## A search among crystals of three elements for a chosen longitudinal speed of sound

Using PET-MAD-S 1.6 in UPET, I calculated the longitudinal speed of sound for one candidate at a time, to find which of 9 crystals of three elements reaches 6.45 km/s within 0.20 km/s.

From earlier calculations, the mean nearest-neighbour distance of every candidate is already known. The values are as follows.

```
candidate  structure  mean nearest-neighbour distance (Å)
Cu3AgBr4       P-43m                               2.4840
HfTiB2        Pmc2_1                               2.1159
ScInN2           R3m                               2.1195
AlGa3P4        P-43m                               2.3620
NbWMo2          Cmm2                               2.7316
ScZrN2          R-3m                               2.2707
InAuSe2         P3m1                               2.5722
Si22SnC         Amm2                               2.2600
ThCu2Ge2      P4/nmm                               2.5741
```

The search was guided by a trend seen in earlier results for crystals of three elements, namely that a larger mean nearest-neighbour distance mostly comes with a lower longitudinal speed of sound.

I began with ThCu2Ge2, whose longitudinal speed of sound came out as 4.11 km/s.

This value is too low. A smaller mean nearest-neighbour distance was called for, so I chose AlGa3P4, at 2.3620 Å, which gave 6.25 km/s.

This is the crystal sought. The search took two runs in total.